Finding the pressure that gives Ni2AsP (C2/m) the wanted lattice parameter c

For Ni2AsP (C2/m), I want to know at which pressure the lattice parameter c equals 5.9905 Å to within 0.0050 Å. I run GPAW with PBEsol at a series of settings to find out. Runs are possible only at 0, 2, 4, 6 and 8 GPa, so the answer has to come from these settings.

At 0 GPa I get 6.0622 Å. The value so far was too high. Since pressure usually shortens the lattice parameters, I moved to 2 GPa, on the side this points to, and obtained 6.0358 Å. The linear estimate from the last two runs is about 5.4 GPa. At 6 GPa, the nearest setting I can use, the result is 5.9879 Å. This result lies within the tolerance, and I ended the search at this point.